Which of 12 crystals that contain lead has a maximum zone-centre phonon frequency without LO shift of 664.1 cm⁻¹, within 20.0 cm⁻¹? Calculations with SevenNet-l3i5 in SevenNet 0.13.0 are run for one candidate at a time. For each candidate, earlier calculations provide the mean nearest-neighbour distance. They are summarised below.

```
candidate    structure  mean nearest-neighbour distance (Å)
MgPb2SeS2        P-3m1                                 2.87
TiPbN2           P-6m2                                 2.22
Ba2HfPbO6         I4/m                                 2.25
MgBePb2As4         I-4                                 2.44
TaPb2BiO6         Pmm2                                 2.10
Hf2SnPbO6         Amm2                                 2.09
BaSrPb2O6         Imm2                                 2.28
MgPb4Te2Se3         Cm                                 2.93
ZrPbBi2O6        I-42m                                 2.25
ZrNb2Pb3O9        Pmm2                                 2.18
Zr2Pb3O7        I4/mmm                                 2.22
ZrNbPb2O6         Pmm2                                 2.15
```

Earlier results for crystals that contain lead show that the mean nearest-neighbour distance and the maximum zone-centre phonon frequency without LO shift mostly move in opposite directions. This trend guides the choice of candidates. The calculation begins with MgPb2SeS2 and yields 237.3 cm⁻¹. Since the result is too low, a candidate with a smaller mean nearest-neighbour distance is chosen. TiPbN2 has a mean nearest-neighbour distance of 2.22 Å and gives 429.1 cm⁻¹. Too low a value calls for a smaller mean nearest-neighbour distance. The candidate Hf2SnPbO6, with 2.09 Å, is calculated next and gives 682.4 cm⁻¹. This is the crystal that was looked for. No further candidate needs to be examined.